### GaBAsP (R3m): biaxial strain in the (0001) plane required for a given density

The biaxial strain in the (0001) plane at which the density of GaBAsP (R3m) equals 4.416 g/cm³, to within 0.010 g/cm³, is found by calculations in VASP 6.6.1 with HSE06. The calculations are restricted to the settings -1.2, 0, +1.2 and +2.4 %.

At -1.2 %, the first run yields 4.682 g/cm³. The value so far is too high. Since stretching a crystal usually lowers its density, the next run uses +1.2 %. It gives 4.498 g/cm³. From the last two runs, a straight line puts the target near +2.3 %. Taking the closest setting, +2.4 %, gives 4.409 g/cm³. The deviation from the target 4.416 g/cm³ is within the tolerance. The search ends here.